Using SevenNet with SevenNet-0, the search determines the biaxial strain in the (001) plane at which the volume per atom of Si7Ge (I-42m) equals 20.41 Å³, within a tolerance of 0.02 Å³. Runs are possible only at the following settings: -1.5, -1, -0.5 and 0 %.

At 0 %, the starting point, the result is 20.75 Å³. The latest result is too high. The next setting is taken from the side indicated by the fact that stretching a crystal usually gives it more volume, so the search proceeds to -1 %, where the value is 20.53 Å³. The linear estimate from the last two runs is about -1.55 %. Taking the nearest available setting, -1.5 %, the calculation gives 20.42 Å³. This result lies within the tolerance around the target of 20.41 Å³, so the search stops here after three runs.